**Finding a target surface energy among films with (0001) faces**

Which of 10 films with (0001) faces has a surface energy of 0.342 J/m², within 0.080 J/m²? The surface energy is calculated with PET-MAD-S 1.6 in UPET, one candidate at a time.

The table below collects the mean nearest-neighbour distance for every candidate, as found in earlier calculations.

| candidate | crystal structure | film | mean nearest-neighbour distance (Å) |
|---|---|---|---|
| Zr4HfSe10(0001) | R-3m | 15.0 Å | 2.695 |
| SiO2(0001) | P3_121 | 5.5 Å | 1.567 |
| Rh(0001) | hcp | 6.6 Å | 2.646 |
| AlInTe3(0001) | R-3 | 19.5 Å | 2.816 |
| NbGe2(0001) | P6_222 | 11.4 Å | 2.648 |
| Na3P(0001) | P6_3/mmc | 4.4 Å | 2.901 |
| Li3Bi(0001) | P6_3/mmc | 16.9 Å | 2.746 |
| GeO2(0001) | P3_221 | 5.8 Å | 1.690 |
| VSi2(0001) | P6_222 | 16.9 Å | 2.460 |
| NaBi3(0001) | P6_3/mmc | 8.4 Å | 3.337 |

The choice is guided by a trend seen earlier for films with (0001) faces. Those with a larger mean nearest-neighbour distance mostly show a lower surface energy.

First calculated: NaBi3(0001), giving 0.244 J/m². The value falls short, so the next choice is Na3P(0001), with a smaller mean nearest-neighbour distance of 2.901 Å. It comes out at 0.372 J/m². The result is within the tolerance. This is the crystal we were searching for.